We sought the share of Si replaced by In at which the distance to the site's neighbours of CoPtSi2 (Pmc2_1) reaches 2.6326 Å, within 0.0060 Å. The distance to the site's neighbours was calculated with r2SCAN in the unnamed code. Only 0, 6.25, 12.5 and 25 % are available as settings for the runs.

The run at 0 % gives 2.4815 Å. The first run, at one end of the range of settings, gave a value below the target. All remaining settings lay on one side of it. We therefore ran 12.5 % next, which gave 2.6490 Å. Between 0 % and 12.5 % the result crosses the target, so the next setting is 6.25 %. It gives 2.6334 Å. This meets the target within the tolerance. The search required three runs. By interpolation, the value would be exactly 2.6326 Å at about 6.22 %.